Screening crystals that contain oxygen by minimum direct gap

Which of 12 crystals that contain oxygen reaches a minimum direct gap of 0.819 eV, within 0.100 eV? We answer this with PBE in VASP, calculating one candidate at a time. Earlier calculations give the formation energy of each candidate, listed below.

| candidate | structure | formation energy (eV/atom) |
|---|---|---|
| BaCaLuAsO6 | F-43m | -2.5686 |
| ScNbPb2O6 | Amm2 | -2.3201 |
| La3YO6 | P3m1 | -3.4499 |
| SrZr2SnO6 | P4/mmm | -2.8098 |
| Na6BrClO2 | P4/mmm | -1.4417 |
| HfO2 | P4_2/mnm | -3.5459 |
| LaLu2YO6 | P4/mmm | -3.0713 |
| NaTaO3 | Amm2 | -2.6522 |
| Zn2GaIn3O8 | Cm | -1.5569 |
| Ca2ZnO3 | Immm | -2.3695 |
| MgZn2O3 | P6_3mc | -1.8482 |
| Hf2TiGeO8 | P-4m2 | -2.7596 |

Earlier results for crystals that contain oxygen show that those with a higher formation energy mostly have a smaller minimum direct gap. This guides the choice among the candidates. The first candidate is MgZn2O3, with a minimum direct gap of 1.323 eV. That is too high, so the next candidate has a higher formation energy: Zn2GaIn3O8, at -1.5569 eV/atom. It gives 0.799 eV. The result falls within the tolerance of the target, so this crystal is the one sought, found after two runs.